## A screen of crystals that contain magnesium for a desired maximum zone-centre phonon frequency without LO shift

Calculations with PBEsol in VASP 6.6.1 are used to search 13 crystals that contain magnesium for one whose maximum zone-centre phonon frequency without LO shift comes to 331.92 cm⁻¹, allowing a deviation of 20.00 cm⁻¹, with one candidate calculated at a time.

As a starting point, the table below collects the bulk modulus of each candidate, as obtained in earlier calculations.

```
candidate           bulk modulus (GPa)
MgHgS2 (R3m)                        59
Y3Mg2In (P-3m1)                     52
MgHg2Te2S (Imm2)                    44
BaMg2P2 (P-3m1)                     55
MgTiO3 (R-3)                       175
MgInHC (P4/mmm)                    100
MgCdSe2 (P-4m2)                     50
Lu2MgAl (Heusler)                   62
MgHg3Se4 (Pm)                       50
MgZn2Te2Se (I-4m2)                  49
MgZnNF (P-6m2)                     119
MgHgTe2 (P3m1)                      39
MgHgPb2As4 (I-4)                    48
```

Previous results for crystals that contain magnesium suggest a common trend: where the bulk modulus is higher, the maximum zone-centre phonon frequency without LO shift is mostly higher as well, and the search draws on this.

1. For the first candidate, MgInHC, the result is 891.12 cm⁻¹.
2. The result is too high, so a candidate with a lower bulk modulus is needed, and MgHgTe2, at 39 GPa, gives 242.92 cm⁻¹.
3. From a straight line through the last two results, the target should correspond to a bulk modulus of roughly 47 GPa, and the nearest remaining candidate, MgHgPb2As4 with 48 GPa, gives 282.86 cm⁻¹.
4. A straight line through the last two results puts the target at a bulk modulus of about 59 GPa. Among the remaining candidates, MgHgS2 comes nearest, with 59 GPa, and it gives 329.05 cm⁻¹.

It follows that this is the crystal being looked for, found after four runs.